The aim was to find the biaxial strain in the (010) plane at which the minimum direct gap of PbO (Pmn2_1) reached 1.750 eV, within 0.004 eV. Calculations with LDA in GPAW were used. Before these calculations, the structures were relaxed with rev-vdW-DF2. Runs were possible only at -0.75, 0, +0.75 and +1.5 %.

At 0 %, the first run gave 1.718 eV.

The value was below the target. With a single run the direction was unknown, so a second run followed at −0.75 %, giving 1.691 eV.

The last two results, joined by a straight line, pointed to about +0.89 %. The nearest setting was +0.75 %, which gave 1.753 eV.

The result fell inside the tolerance, so no further runs were made. The search took three runs.